## Search over biaxial strain in the (0001) plane for a target in-plane stress in HgZnTe2 (R3m)

We want to know the biaxial strain in the (0001) plane at which HgZnTe2 (R3m) has an in-plane stress of 1.371 GPa, to within 0.200 GPa. The runs below were done with PET-OMAD-S in UPET. Results can be looked up for the settings -2, -1, +1 and +2 %, but not for any intermediate setting.

The first run, at +1 %, gives 0.767 GPa. The value so far is too low. Since more stretching needs more tensile stress, the next run moves to +2 %, which gives 1.506 GPa.

That is close enough to the target of 1.371 GPa, and the search ends after two runs. Interpolation between the runs places an exact 1.371 GPa at about +1.82 %.